### Finding the pressure that gives TiS2 (rutile) the right volume per atom

This search looks for the pressure that brings the volume per atom of TiS2 (rutile) to 18.2 Å³, to within 0.1 Å³, using PBEsol in the unnamed plane-wave code. Runs are available at 0, 2, 4 and 6 GPa and at no other settings.

Starting at 6 GPa, the calculation returns 17.9 Å³.

It is known that pressure lowers the volume per atom. Since the value found so far is too low, the search shifts accordingly to 4 GPa, where the result is 18.2 Å³.

The result sits close enough to the target to count as a hit, and the search finishes after two runs.